**Screening of films that contain silicon for ionisation energy**

The aim is to find, among 10 films that contain silicon, one with an ionisation energy of 4.78 eV to within 0.08 eV. Candidates are calculated one after another using PBE in the unnamed code.

Each candidate's band gap, from earlier calculations, appears in the table below.

| candidate | crystal structure | film | band gap (eV) |
|---|---|---|---|
| Al8SiGeC4(11-20) | – | 7 Å, Ge at the surface | 0.3 |
| ZnSiO3(100) | C2/m | 14.9 Å | 1.4 |
| Si3Sn(11-20) | R3m | 10.2 Å, H-capped | 1.0 |
| Si2SnO6(001) | – | 8 Å, Sn at the surface | 0.2 |
| SiGe5(010) | Imm2 | 6.0 Å, H-capped | 1.2 |
| Mg2ZnSi3N6(010) | Cm | 13.8 Å | 1.2 |
| SiGe4Sn(11-20) | P3m1 | 4.1 Å, H-capped | 1.8 |
| Si2GeC(100) | Pmn2_1 | 12.4 Å | 0.2 |
| SnSiO4(100) | I-4 | 5.3 Å | 2.5 |
| Si2Sn(11-20) | P3m1 | 6.2 Å, H-capped | 1.5 |

Earlier results for films that contain silicon show that those with a larger band gap mostly have a higher ionisation energy, and this guides the choice. First in line is Al8SiGeC4(11-20). Its calculated ionisation energy is 4.17 eV. The value is below the target. Moving to a larger band gap, the search turns to Si3Sn(11-20) (1.0 eV), which gives 4.62 eV. A larger band gap is needed after this low result, and SiGe5(010), at 1.2 eV, is calculated next, giving 4.73 eV. In total three runs were needed to find the crystal that was looked for.